At which pressure does the minimum direct gap of As2Se3 (C2/m) reach 0.734 eV, within 0.005 eV? This section answers the question with r2SCAN+D3(BJ) calculations in VASP 6.6.1. Calculations are available only at 0, 1.5, 3 and 4.5 GPa.

A first calculation at 1.5 GPa yields 0.771 eV. A value above the target after one run leaves the direction open, so the next run is placed at 0 GPa. The result is 0.813 eV. A straight line through the previous two results crosses the target at about 2.8 GPa. Taking the nearest available setting, 3 GPa, yields 0.735 eV. The result is close enough to 0.734 eV to lie within the tolerance, so the search stops here.